### Setting the density of MnFe2Ni9 (P4/mmm) by varying the biaxial strain in the (001) plane

The task is to find the biaxial strain in the (001) plane at which MnFe2Ni9 (P4/mmm) has a density of 8.61 g/cm³, to within 0.01 g/cm³. Each run uses MEAM in LAMMPS 22 Jul 2025. Runs can only be done at -0.8, 0, +0.8 and +1.6 %. Nothing in between is available.

Starting at 0 %, the calculation returns 8.55 g/cm³. We know that stretching a crystal usually lowers its density. With the value so far too low, the next setting to try is -0.8 %. It gives 8.61 g/cm³. The run at -0.8 % gives 8.61 g/cm³, which meets the target, after two runs in total.